Runs with G0W0@PBE in VASP were used to locate the pressure at which the band gap of NaCNO (R3m) equals 7.633 eV to within 0.010 eV. Before these calculations, the structures had been relaxed with PBEsol. Runs are restricted to the following settings: 0, 4, 8 and 12 GPa.

The first run, at 8 GPa, gives 7.814 eV. That is too high, and one run does not show which way to go, so the second run is at 4 GPa. It gives 7.749 eV.

Linearly, the last two runs point to about -3.1 GPa. The nearest setting is 0 GPa, and the calculation there gives 7.632 eV. The value is acceptably close to 7.633 eV, so no further runs are needed.

The table below lists every run from the steps above in chronological order.

```
pressure (GPa)  band gap (eV)
8                       7.814
4                       7.749
0                       7.632
```